Calculations with PET-MAD-S 1.6 in UPET are used to find the strain along [001] under uniaxial stress that brings the maximum zone-centre phonon frequency without LO shift of PtMo (Pmma) to 223.17 cm⁻¹, within 0.70 cm⁻¹. Calculations can be done at -1, -0.5, 0, +0.5 and +1 % and at no other setting.

A first calculation at 0 % yields 215.79 cm⁻¹.

With the value too low and the direction unknown after one run, the next run is at +1 %. It yields 209.47 cm⁻¹.

A straight line through the two latest results crosses the target near -1.17 %. The closest available setting is -1 %, and it yields 222.77 cm⁻¹.

This is within the tolerance, and the search ends.